At which strain along [111] under uniaxial stress does the mean nearest-neighbour distance of Li3Sb (Fm-3m) reach 2.8014 Å, within 0.0020 Å? This is answered with PET-MAD-S 1.6 calculations in UPET. The accessible settings are limited to -1, -0.5, 0, +0.5 and +1 %, and no intermediate values can be run.

The search starts at 0 %, which gives 2.8302 Å.

So far the result is too high, and stretching a crystal usually moves its atoms apart. This points to -0.5 % as the next setting, which yields 2.8159 Å.

Using a straight line through the last two runs, the estimate is about -1.01 %. The nearest setting, -1 %, yields 2.8013 Å.

That result lies within the tolerance, so the search stops here after three runs.